Among 13 crystals that contain hafnium, the search is for a crystal with an elastic constant C11 of 292.4 GPa, within 20.0 GPa, and the candidates are taken one by one and calculated with PET-OMat-S using UPET 0.3.1.

As a starting point, the table below collects the volume per atom of each candidate, as obtained in earlier calculations.

```
candidate,volume per atom (Å³)
HfNb4C5 (R-3m),11.629
ZrHfAlCu (F-43m),18.407
HfTaC2 (P-4m2),14.963
HfTi5Ga4 (P4/m),16.991
Hf3RuN4 (R-3m),11.102
Hf2Nb2N3 (R3m),12.848
CaHfN2 (P4/nmm),15.909
HfPbO3 (cubic perovskite),14.325
SrHfSb2Te2 (P4mm),29.065
HfSnC2 (P3m1),16.213
ZrHfMoN3 (P3m1),11.317
HfTa3C4 (Pm-3m),11.502
HfNb2WN2 (P4mm),13.593
```

Earlier results for crystals that contain hafnium show that those with a larger volume per atom mostly have a lower elastic constant C11, and this trend guides the choice of candidates. For the first candidate, HfNb4C5, the result is 476.4 GPa. With the value too high, the next choice is HfTi5Ga4, which has a larger volume per atom of 16.991 Å³ and gives 214.1 GPa. Drawing a straight line through the two most recent results places the target near a volume per atom of 15.390 Å³, so HfTaC2, the closest of those left at 14.963 Å³, is calculated next and yields 279.6 GPa. It follows that this is the crystal being looked for, found after three runs.